The task: find among 16 crystals that contain yttrium one whose longitudinal speed of sound is 4.15 km/s, within 0.10 km/s. I worked through the candidates one at a time with PET-OMAD-S in UPET. I started from earlier calculations, which provide the mean nearest-neighbour distance of every candidate, as listed below.

| candidate | structure | mean nearest-neighbour distance (Å) |
|---|---|---|
| Y2CdHg | P4/mmm | 3.182 |
| YZn | CsCl type | 3.049 |
| YScGaN3 | P3m1 | 2.238 |
| Y2AsP | P4/mmm | 2.841 |
| YSc3P4 | R-3m | 2.656 |
| Na3Lu2YS6 | C2/m | 2.731 |
| YIn2N3 | P-3m1 | 2.357 |
| Y6ScGaN8 | C2/m | 2.336 |
| La2YSe3 | Immm | 2.916 |
| YScInN3 | I4mm | 2.257 |
| YSc4N5 | I4/mmm | 2.209 |
| Y2AlGa3N6 | Cm | 1.974 |
| Y2AsPO8 | I-4m2 | 1.747 |
| Y3InAg2 | P-3m1 | 3.095 |
| LuYAl6 | P4/mmm | 2.956 |
| Y3ScAg4 | Im-3m | 3.061 |

Earlier results for crystals that contain yttrium show that those with a larger mean nearest-neighbour distance mostly have a lower longitudinal speed of sound, and I used this to guide my choice.

The search opens with Y3InAg2, whose longitudinal speed of sound turns out to be 3.77 km/s.

The result is below the target, so I picked LuYAl6, whose mean nearest-neighbour distance is smaller at 2.956 Å. It gives 5.53 km/s.

A linear estimate points to a mean nearest-neighbour distance of roughly 3.065 Å. Among the remaining crystals, Y3ScAg4 is closest at 3.061 Å, and its result is 3.94 km/s.

Drawing a straight line through the last two results, I expect the target near a mean nearest-neighbour distance of 3.047 Å. The closest candidate left is YZn, at 3.049 Å, which gives 4.12 km/s.

That value is what I was looking for, so the search ends with this crystal.